Calculations with r2SCAN in the unnamed code serve to find the pressure at which the band gap of Al2GaInN4 (I-4) equals 2.85 eV within 0.02 eV. All structures used here had previously been relaxed with PBEsol. Runs could be performed at 0, 2.5, 5, 7.5 and 10 GPa and at no other settings.

The first run, at 0 GPa, gives 2.55 eV. The first run, at the extreme end of the available settings, gives a value below the target, so only the settings on one side remain. The next is 5 GPa, which gives 2.71 eV. A linear estimate from the last two runs puts the target near 9.4 GPa. The closest setting available is 10 GPa, which gives 2.86 eV. The result meets the target of 2.85 eV within the tolerance, so the search stops here.